# A crystal with the target effective hole mass among crystals of space group Pm

The aim of this search is an effective hole mass of 0.18 mₑ within 0.03 mₑ among 9 crystals of space group Pm. The effective hole mass of each candidate was calculated individually with LDA in GPAW with local orbitals. All calculations used structures that had previously been relaxed with r2SCAN+D3(BJ).

Each candidate's band gap was already available from earlier calculations. I list them here.

| candidate | band gap (eV) |
|---|---|
| GaIn3Se2S2 | 0.4 |
| WMoSe2S2 | 0.8 |
| Mo2SeS3 | 0.8 |
| Hf2Se3S | 0.3 |
| Bi2Sb2TeSe2S3 | 0.3 |
| Ga3SbTe4Se2 | 0.4 |
| ZnSn5O6 | 0.6 |
| MgSn5O6 | 0.6 |
| Sc3SbTe4Se2 | 0.5 |

Among crystals of space group Pm, a larger band gap has mostly gone with a larger effective hole mass in earlier results, and I chose candidates accordingly.

Starting with WMoSe2S2, I obtain 0.80 mₑ.

To bring the result down, I turned to GaIn3Se2S2, which has a smaller band gap of 0.4 eV. Its result is 0.17 mₑ.

With this result, the crystal meets the target value 0.18 mₑ, and no further candidates were needed.